Finding the thickness of a film with (010) faces that gives AlBN2 (Pmc2_1) a chosen surface energy

This section describes how I searched for the thickness of a film with (010) faces at which the surface energy of AlBN2 (Pmc2_1) equals 1.756 J/m² within 0.060 J/m², with calculations at the r2SCAN level in the unnamed code. Only 5, 10.1, 15.1 and 20.1 Å can be used as settings.

At 15.1 Å, the first calculation yields 3.042 J/m². Because the result is too high and a single point gives no direction, the next run was at 20.1 Å. It yields 3.043 J/m².

The change went the wrong way. Turning to the other side, at 10.1 Å, gives 3.040 J/m². Since the last step did not go far enough, I moved on to 5 Å and obtained 1.761 J/m². That is close enough to the target of 1.756 J/m², and no further runs were needed.